Density across crystals that contain aluminium: searching for a target value

We have 12 crystals that contain aluminium and want the one whose density is 4.2 g/cm³, give or take 0.2 g/cm³. Each candidate is calculated separately with PBE in Quantum ESPRESSO 7.5.

The table below gives the known mean atomic mass of each candidate.

```
candidate	structure	mean atomic mass (u)
ScAlAs2	P-4m2	55.45
AlIn2As2P	I-4m2	72.91
Al2GaInAsP3	Pmm2	50.79
Al7GaN8	Pm	23.17
Al3PN2	P3m1	23.32
YSc2Al3N6	C2/m	28.65
Zr2Al3Tl3	P-4m2	109.57
AlGaS3	R32	38.58
AlTl3	P-6m2	160.03
Al4AsN3	Amm2	28.11
Al2Pd	antifluorite	53.46
AlGa2As2P	I-4m2	57.87
```

For crystals that contain aluminium, previous results suggest that the mean atomic mass and the density tend to rise together. So a candidate with a higher mean atomic mass is likely to have a higher density as well.

1. Starting with ScAlAs2, the result is 3.5 g/cm³.
2. The result is below the target, so I moved to a crystal with a higher mean atomic mass, namely AlGa2As2P (57.87 u). That gives 4.2 g/cm³.

So this crystal is the one, found after two runs.